Runs with LDA in VASP are used to find a crystal with a mean nearest-neighbour distance of 2.7113 Å, within 0.0300 Å. There are 13 crystals that contain tin to choose from, and they are calculated one at a time. For every candidate, the mean atomic mass is already known. It is given in the table below.

```
candidate	structure	mean atomic mass (u)
SnPbTe2	R-3m	145.28
Si7SnC8	F-43m	25.71
Co2CuSn	Heusler	75.03
Hf4TiSi2SnO16	P-4m2	49.70
Si3Sn2C	P3m1	55.61
Si6GeSn2C7	P3m1	35.16
Ni4AgAuSn4	Pm	101.45
Si5GeSn2	Pm	56.31
BaCa2Sn3O9	P4/mmm	47.84
TaSn2BiO6	R-3	72.33
BaSrHfSnO6	P4/mmm	61.81
AuPd5Sn6	P-3m1	120.11
SnO2	P6_422	50.24
```

Among crystals that contain tin, a higher mean atomic mass mostly goes with a larger mean nearest-neighbour distance. The search uses this to pick candidates.

A first calculation for Si7SnC8 yields a mean nearest-neighbour distance of 1.8932 Å.

This is below the target. The next crystal is Ni4AgAuSn4, whose mean atomic mass of 101.45 u is higher. It gives 2.5473 Å.

A linear estimate from the last two results gives a mean atomic mass of about 120.44 u. The closest remaining candidate is AuPd5Sn6, with 120.11 u. Its result is 2.7080 Å.

The tolerance is met. The search ends after three runs.